For W2SeS3 (single layer), the biaxial strain in its plane giving a mean nearest-neighbour distance of 2.452 Å within 0.001 Å is located by calculations with PBE in VASP. Runs can be performed at 0, +1, +2 and +4 %, and at no other setting.

At +1 %, the first run yields 2.445 Å. It is known that stretching a crystal usually moves its atoms apart. As the value was too low, the search moved to +2 %, and the result was 2.452 Å. This meets the target within the tolerance. In total, two runs were needed.